Screening crystals that contain phosphorus by Debye temperature

Among 9 crystals that contain phosphorus, the aim was to find one whose Debye temperature is 372.49 K, give or take 10.00 K. Each candidate was calculated in turn with PBEsol, using the unnamed code. From earlier calculations, the mean nearest-neighbour distance of each candidate is as follows:

| candidate | mean nearest-neighbour distance (Å) |
|---|---|
| GaIn2AsP2 (Cm) | 2.48 |
| B4SbAsP2 (Cm) | 2.00 |
| Ga6P5N (P31m) | 2.18 |
| CuAgSi4P6 (Cm) | 2.24 |
| GdP (rock salt) | 2.83 |
| AlGa2In2P5 (I-4m2) | 2.41 |
| Al4As3P (Pm) | 2.41 |
| MoP2 (Cmc2_1) | 2.26 |
| Ga2In4As3P3 (P3m1) | 2.48 |

Past results for crystals that contain phosphorus show the mean nearest-neighbour distance and Debye temperature moving in opposite directions for the most part, with a larger mean nearest-neighbour distance generally meaning a lower Debye temperature. That shaped the order of the search. First up was GaIn2AsP2, at 302.69 K. Too low, so I moved to a crystal with a smaller mean nearest-neighbour distance, namely AlGa2In2P5 (2.41 Å), which gave 373.39 K. This crystal fits the target, so no further candidates needed checking.